The question addressed here is what strain along [010] under uniaxial stress gives Zn3HgTe4 (Amm2) a volume per atom of 29.155 Å³, allowing a deviation of 0.020 Å³. It is answered by calculations with PBEsol in VASP 6.6.1. Runs can be carried out at -3, -2, -1 and 0 % and at no other settings.

At 0 %, the initial calculation yields 29.524 Å³. So far the value is too high. It is known that stretching a crystal usually gives it more volume. The search therefore continues with −1 %, and the result is 29.405 Å³. A linear estimate from the last two results places the target near −3.1 %, so the next run is made at −3 %, yielding 29.157 Å³. This value meets the target within the tolerance, and the search is therefore complete.